## Locating the biaxial strain in the (001) plane at which BaSrTi2O6 (Cm) attains a prescribed in-plane stress

We ask what biaxial strain in the (001) plane brings the in-plane stress of BaSrTi2O6 (Cm) to −2.82 GPa, allowing a deviation of 0.60 GPa. The answer is sought through calculations with PBE in VASP. It should be kept in mind that the available settings are restricted to -3, -1.5, +1.5 and +3 %, and no calculation can be performed between or beyond them.

We begin at −3 %, where the calculation gives −4.22 GPa. It is known that more stretching needs more tensile stress. With the current value too low, this fixes the side on which the search must continue, and the run with −1.5 % returned −1.38 GPa. The search therefore stops here. The target value −2.82 GPa lies between the results for the adjacent settings −3 % and −1.5 %, but both miss it by more than the tolerance allows. The better of the two is −3 %, with −4.22 GPa, while a straight line through both results meets the target at approximately −2.3 %.